At which thickness of a hydrogen-capped film with (11-20) faces does the minimum direct gap of SiGe3 (R3m) come to 1.04 eV, within 0.03 eV? Calculations with PBE+D3 in SIESTA 5.4.2 answer this. Before these calculations, all structures had been relaxed with LDA. Only the settings 5.9, 7.9, 9.8 and 11.8 Å can be run.

The first run, at 7.9 Å, gives 1.32 eV.

This is above the target. One run does not show which direction to go, so a second run is made at 5.9 Å. It gives 1.63 eV.

Wrong direction. Next: 11.8 Å, on the opposite side. Result: 1.04 eV.

This is within tolerance of the target, and the search ends.